Using pressure to adjust the lattice parameter a of YAlInN3 (Imm2)

For YAlInN3 (Imm2), the lattice parameter a depends on the pressure. We look for the setting that gives 3.17 Å, within 0.01 Å, using PBEsol in GPAW. The available settings are limited to 0, 4, 8 and 16 GPa. Other settings cannot be computed.

Our first run is at 0 GPa. It yields 3.19 Å. Here the result is too high. Since pressure usually shortens the lattice parameters, we can tell where to look rather than guess. The next run uses 8 GPa, and it yields 3.15 Å. The last two runs define a straight line. It meets the target at about 4.0 GPa, so we take the nearest setting, 4 GPa. The result is 3.17 Å. We are now within the tolerance, and the search is complete.

The table below lists every run described above, in the order in which it was made.

```
pressure (GPa)	a (Å)
0	3.19
8	3.15
4	3.17
```